This search covers 14 crystals that contain indium. The target is a minimum direct gap of 1.29 eV, within 0.08 eV. GLLB-SC calculations in GPAW are run for one candidate at a time. Before these calculations, all structures had been relaxed with PBEsol. The known mean atomic mass of each candidate is given in the following table.

```
candidate           mean atomic mass (u)
GaIn2P3 (I-4m2)                     65.4
Ga2InP3 (P3m1)                      57.9
Y3InN4 (Cmmm)                       54.7
AlIn2Sb3 (P3m1)                    103.7
Al7InN8 (Cmmm)                      26.0
GaInN2 (R-3m)                       53.1
GaIn2N3 (P-3m1)                     56.9
GaInP2 (R3m)                        61.6
Ga3InAs2P2 (Pmm2)                   67.0
Al3InN4 (C2/m)                      31.5
Al2Ga5InN8 (I-4m2)                  39.3
Al2GaInN4 (Pm)                      36.8
Al2InN3 (P3m1)                      35.1
YGa4InN6 (P3m1)                     47.2
```

Earlier results indicate a rule for crystals that contain indium. Those with a higher mean atomic mass mostly show a smaller minimum direct gap. The search relies on this rule.

The search begins with Al3InN4, which gives a minimum direct gap of 3.35 eV.

Too high, so we move to a higher mean atomic mass. The candidate is GaInP2, at 61.6 u. The calculation yields 1.48 eV.

A straight line through the last two results puts the target at a mean atomic mass of about 64.7 u. Of the crystals left, GaIn2P3 comes nearest with 65.4 u, and it gives 1.69 eV.

The result for GaIn2P3 moved away from the target, against the rule of thumb. So mean atomic mass is not all that counts. To lower the result, a crystal with a higher mean atomic mass is selected: Ga3InAs2P2 (67.0 u). Its calculation yields 1.30 eV.

The tolerance is met by this crystal. The search took four runs in total.